# Searching among crystals that contain bromine for a chosen volume per atom

We seek a crystal with a volume per atom of 24.9 Å³, within 0.9 Å³, among 12 crystals that contain bromine. Each candidate is calculated in turn with PBE, using GPAW. The following table gives the known mean atomic mass of each candidate.

\begin{tabular}{lrr}
\hline
candidate & structure & mean atomic mass (u) \\
\hline
MnH4BrClO2 & Cm & 22.92 \\
YBr3 & ReO3 type & 82.15 \\
Sr2Bi2BrClO4 & Amm2 & 77.25 \\
Pb2BrN & R-3m & 127.08 \\
Mg2AsBr & R3m & 50.86 \\
CsLiBrCl & R3m & 63.80 \\
Cs3BiSbBr9 & P3m1 & 103.47 \\
Cs2Au2Br3Cl3 & Fmm2 & 100.58 \\
Rb2SnPbBr6 & P4/mmm & 97.63 \\
Na2BrCl & R-3m & 40.33 \\
K3PBr6 & Fm-3m & 62.77 \\
Cs2Pb2I3Br3 & Pmmm & 130.06 \\
\hline
\end{tabular}

Earlier results for crystals that contain bromine show that a higher mean atomic mass mostly goes with a larger volume per atom. This trend guides the choice of candidates.

1. The search starts with Mg2AsBr, which gives 29.9 Å³.
2. The target lies below this value. The next crystal should have a lower mean atomic mass, and Na2BrCl, at 40.33 u, is chosen. Its result is 25.1 Å³.

This crystal meets the target of 24.9 Å³ within the tolerance. Two runs were needed in total.